## Search among crystals that contain zirconium for a target maximum zone-centre phonon frequency without LO shift

Of 14 crystals that contain zirconium, which reaches a maximum zone-centre phonon frequency without LO shift of 767.46 cm⁻¹, within 20.00 cm⁻¹? Calculations with PET-OMat-S in UPET answer this, one candidate at a time.

The volume per atom of each candidate, known from earlier calculations, is listed below.

```
candidate,structure,volume per atom (Å³)
ZrNbV2Si4,Pmm2,15.296
Zr2HfSnO8,I-42m,11.587
ZrNb4VN6,P3m1,10.901
BaZrFe2O6,P4/mmm,12.082
ZrHfCr3N5,Imm2,10.219
ZrCr2MoN4,P3m1,9.952
ZrTaSi2,P2_1/m,16.445
ZrHfTi2Si8,C222,15.399
ZrTi2NbSi4,Pmmm,15.954
ZrH,P4_2/mmc,13.086
ZrCr2N3,I4/mmm,10.278
ZrSi4C5,P3m1,11.643
ZrHf2RuN4,Pmmm,11.383
ZrTaV2Si8,C222,14.299
```

Earlier results for crystals that contain zirconium show that a larger volume per atom mostly goes with a lower maximum zone-centre phonon frequency without LO shift. This guides the choice of candidates.

For ZrHfTi2Si8, the first candidate, the maximum zone-centre phonon frequency without LO shift is 395.71 cm⁻¹.

The value falls short of the target, so the next candidate has a smaller volume per atom. BaZrFe2O6, at 12.082 Å³, gives 772.91 cm⁻¹.

The result is within the tolerance. This crystal is the one sought, found after two runs.